At which strain along [001] under uniaxial stress does the volume per atom of Al3Ga2In2P7 (I-4m2) come to 21.55 Å³, within 0.01 Å³? We find out with PBEsol in VASP. Our data set gives results at -3, -2, -1 and 0 % only.

The search starts at -3 %, with a result of 21.45 Å³.

Our current result is too low. Because stretching a crystal usually gives it more volume, we choose -2 % next. That run gives 21.51 Å³.

A straight line through the last two runs reaches the target at about -1.3 %. The nearest available setting is -1 %. It gives 21.58 Å³.

The target of 21.55 Å³ sits between the results of -2 % and -1 %, two adjacent settings. Neither is close enough. So the search stops here. The nearer one is -1 %, which gives 21.58 Å³. A straight line between them meets the target at about -1.4 %.